# Search over pressure for a chosen volume per atom of Cu2NF (P-4m2)

The question for this entry: at which pressure does the volume per atom of Cu2NF (P-4m2) reach 11.145 Å³, within 0.060 Å³? We answer it with r2SCAN calculations in GPAW. Runs are possible only at 0, 5, 10 and 15 GPa.

Starting point: 0 GPa, which gives 11.571 Å³. The value so far is too high. Since pressure lowers the volume per atom, the next setting to try is 5 GPa, which gives 11.117 Å³.

The result lies within the tolerance, and we stop the search at this point. By interpolation between the runs, 11.145 Å³ exactly corresponds to about 4.69 GPa.